The aim is to find the biaxial strain in its plane at which Mo4Se7S (single layer) has a minimum direct gap of 1.562 eV, within 0.006 eV. Method: PW91 in GPAW 26.7.0. The crystal structures were relaxed beforehand with PBEsol. The available settings are -1, 0, +1 and +2 %, and no others can be run.

At 0 % the result is 1.551 eV.

This falls short of the target. To find the direction, a second run is made at +1 %. The result is 1.471 eV.

That step made things worse. At -1 %, on the opposite side, the result is 1.565 eV.

This meets the target of 1.562 eV within the tolerance, and the search ends after three runs.

Between the runs, the target of 1.562 eV lies at about -0.79 %.